This page records a search for the strain along [100] under uniaxial stress that brings the volume per atom of SiGe2Sn (Pmm2) to 25.46 Å³ (tolerance 0.02 Å³), using TPSS as implemented in VASP. The setting may take the values -2.4, -1.6, -0.8 and 0 % and no others.

Starting at 0 %, the calculation returns 25.65 Å³.

So far the value is too high. It is known that stretching a crystal usually gives it more volume. The search therefore continues with -1.6 %, and the result is 25.45 Å³. The result is within the tolerance, so no further runs are needed. The search required two runs in total.